### Maximum gap near the Fermi level across indium-doped crystals: progress toward a match

The question for this part of the work was which of 10 indium-doped crystals reaches a maximum gap near the Fermi level of 2.93 eV, within 0.10 eV. We answered it with LDA calculations in GPAW, one candidate after another.

For each of the candidates, the change in volume per atom is available from previous calculations, as shown below.

| candidate | crystal structure | defect | change in volume (%) |
|---|---|---|---|
| CaF2 | fluorite | In-doped, cell of 24 atoms | 1.49 |
| GaAlSb2 | P-4m2 | In-doped, cell of 32 atoms | 1.11 |
| ZnCd3S4 | P-43m | In-doped, cell of 32 atoms | 1.21 |
| TiGeC2 | P6_3mc | In-doped, cell of 32 atoms | 1.92 |
| Al2CdS4 | spinel | In-doped, cell of 28 atoms | 0.73 |
| GaAlP2 | P3m1 | In-doped, cell of 36 atoms | 1.13 |
| ZnCdSeS | P3m1 | In-doped, cell of 36 atoms | 1.13 |
| BaCdAsF | P4/nmm | In-doped, cell of 32 atoms | 0.80 |
| MgZnGe2O6 | R3 | In-doped, cell of 40 atoms | 2.11 |
| Si3Ge3N8 | R3 | In-doped, cell of 28 atoms | 3.11 |

Earlier results for indium-doped crystals show that those with a larger change in volume per atom mostly also have a larger maximum gap near the Fermi level, and this was used to guide the choice of candidates.

1. The first candidate was In-doped ZnCdSeS, whose maximum gap near the Fermi level came out as 0.89 eV.
2. Since the value lay below the target, the next candidate was In-doped MgZnGe2O6, which has a larger change in volume per atom of 2.11 %, and its calculation returned 2.84 eV.

That matches the target of 2.93 eV, and the search was complete.